Value of the biaxial strain in the (001) plane for a chosen density in WMoO6 (P4mm)

The task is to find the biaxial strain in the (001) plane at which WMoO6 (P4mm) has a density of 5.70 g/cm³, within 0.01 g/cm³, using PBEsol in GPAW. Calculations are available only at the following settings: -2.4, -1.6, -0.8 and 0 %.

The search begins at 0 %, with a result of 5.61 g/cm³. Because stretching a crystal usually lowers its density and the value so far is too low, -1.6 % is the setting to try next. It gives 5.68 g/cm³. Drawing a straight line through the last two results puts the target near -2.06 %. At -2.4 %, the nearest setting, the value is 5.70 g/cm³. The result meets the target of 5.70 g/cm³ within the tolerance, so no further run is needed. The search took three runs.